Among 12 point defects in crystals that contain nitrogen, I look for one whose change in volume per atom is 3.655 % within 0.100 %. Each candidate gets its own PET-OMAD-S calculation in UPET 0.3.1.

I list below the known distance to the site's neighbours of the candidates, as obtained in earlier calculations.

```
candidate,crystal structure,defect,mean distance to neighbours (Å)
Sc3InN4,C2/m,"Sn-doped, cell of 48 atoms",2.2340
Ti4CN,Cmmm,"Sn-doped, cell of 24 atoms",2.3465
GaInN2,P3m1,5.56% O,2.1250
NbWCN,P3m1,"Mo-doped, cell of 36 atoms",2.1638
Zr3TiN4,P4/mmm,"P-doped, cell of 32 atoms",2.4031
Sc2Al2InN5,R3m,"Ge-doped, cell of 40 atoms",2.1263
Hf2TiNb3N6,P3m1,"S-doped, cell of 48 atoms",2.3714
ZrHfN2,R-3m,"Mo-doped, cell of 28 atoms",2.2865
TaNb2V3N6,P-6m2,5.56% C,2.1901
ZrTiN2,P-6m2,11.1% Ta,2.1765
In5BN6,P31m,"Cd-doped, cell of 36 atoms",2.3086
Zr2Ti3N5,I4/mmm,20% C,2.2224
```

I choose the next candidate using a trend seen earlier for point defects in crystals that contain nitrogen: where the distance to the site's neighbours is larger, the change in volume per atom is mostly larger as well.

1. I start with Sn-doped Ti4CN, which gives 1.136 %.
2. The result is below the target. Next is P-doped Zr3TiN4, with a larger distance to the site's neighbours of 2.4031 Å, which gives 3.668 %.

This is the crystal I was looking for, so the search ends here.